# Strain along [111] under uniaxial stress as a route to a target density in GaAs (zinc blende)

Calculations with PBEsol in Quantum ESPRESSO are used to find at which strain along [111] under uniaxial stress the density of GaAs (zinc blende) comes to 5.171 g/cm³, within 0.006 g/cm³. Runs could be performed at 0, +1.2, +2.4 and +3.6 % and at no other settings.

At 0 %, the first run yields 5.292 g/cm³.

Here the value was too high, and stretching a crystal usually lowers its density. The next setting chosen on that basis was +1.2 %, giving 5.252 g/cm³.

The last two runs, joined by a straight line, point to about +3.6 %. The closest available setting, +3.6 %, gives 5.170 g/cm³.

That result is within the tolerance, and no further runs were needed.